To find a density of 7.90 g/cm³, within 0.20 g/cm³, among 13 crystals that contain oxygen, we evaluate the candidates one at a time with N12 in VASP.

The known mean atomic mass of the candidates is collected in the following table.

| candidate | structure | mean atomic mass (u) |
|---|---|---|
| ZrO2 | I4_1/amd | 41.1 |
| ZrO2 | rutile | 41.1 |
| Li2O | rutile | 10.0 |
| Zr2TiGeO8 | I-4 | 35.9 |
| ZnWO4 | P2/c | 52.2 |
| TiZn2SnO6 | R3 | 39.3 |
| AlGaAu2O4 | R-3m | 69.3 |
| ZrO2 | fluorite | 41.1 |
| Ba2SO | Pmma | 80.7 |
| SrO | rock salt | 51.8 |
| SiO2 | C222_1 | 20.0 |
| BeO | rock salt | 12.5 |
| Ca3NbVO8 | Cm | 30.2 |

The choice follows a trend from earlier results for crystals that contain oxygen: those with a higher mean atomic mass mostly have a higher density. The first candidate is SiO2, and its density is 2.08 g/cm³. The value lies below the target, and AlGaAu2O4, with a higher mean atomic mass of 69.3 u, comes next. The calculation yields 10.06 g/cm³. The last two results, joined by a straight line, reach the target at a mean atomic mass of about 56.0 u. Next comes ZnWO4, the closest left at 52.2 u, which gives 7.96 g/cm³. This crystal is the one the search looks for, so the search ends.